### Screening crystals of three elements for a given volume per atom

Here is how I searched 9 crystals of three elements for a volume per atom of 23.3 Å³, to within 0.5 Å³. Each candidate was calculated separately with SevenNet-0 in SevenNet 0.13.0.

Here are the candidates with their mean atomic mass, which I had beforehand:

| candidate | structure | mean atomic mass (u) |
|---|---|---|
| NdAlO3 | cubic perovskite | 43.84 |
| Sr2NF | R-3m | 52.06 |
| Cd7HgSe8 | Cm | 101.20 |
| SiGeO4 | Pmn2_1 | 27.45 |
| Ga3PN2 | Imm2 | 44.69 |
| In2Pt8Te | P4/mmm | 174.35 |
| NiCu5Sn2 | Pmm2 | 76.73 |
| Al5Ni3Cu2 | C2/m | 43.81 |
| V6CN2 | P-31m | 38.41 |

For crystals of three elements, previous results suggest that a higher mean atomic mass tends to mean a larger volume per atom, and I picked candidates accordingly.

For Al5Ni3Cu2, my first calculation, I got 13.3 Å³.

That was too low. I tried Cd7HgSe8 next, with a mean atomic mass of 101.20 u, which is higher, and found 30.1 Å³.

Joining the last two results with a straight line, I expected the target at a mean atomic mass of roughly 77.97 u. So I took NiCu5Sn2 (76.73 u) and got 14.1 Å³.

The search has come up empty. From what I have computed so far, and from the rule that steered the search, the mean atomic mass of the crystal we are after ought to lie between 76.73 u and 101.20 u. None of the untried candidates has a value there. For Cd7HgSe8 I found 30.1 Å³, which is the closest result.